# Setting the band gap of ScNbO4 (Cmmm) by varying the strain along [100] under uniaxial stress

To find out at which strain along [100] under uniaxial stress the band gap of ScNbO4 (Cmmm) equals 2.06 eV to within 0.01 eV, a series of PBE calculations was run in FLEUR. Only the settings -0.75, 0, +0.75 and +1.5 % were available for the runs.

At 0 %, the first calculation gives 2.12 eV. This is too high, and one run alone does not show which way to go, so a second run was made at +0.75 %, which gives 2.09 eV. From a linear estimate based on the last two runs, the target should be reached at about +1.50 %. Running at the nearest available setting, +1.5 %, gives 2.06 eV. This meets the target of 2.06 eV within the tolerance, which brought the search to an end.

For reference, every run from this search is collected in the following table, in the order they were made.

```json
[
  {"strain (%)": 0, "band gap (eV)": 2.12},
  {"strain (%)": 0.75, "band gap (eV)": 2.09},
  {"strain (%)": 1.5, "band gap (eV)": 2.06}
]
```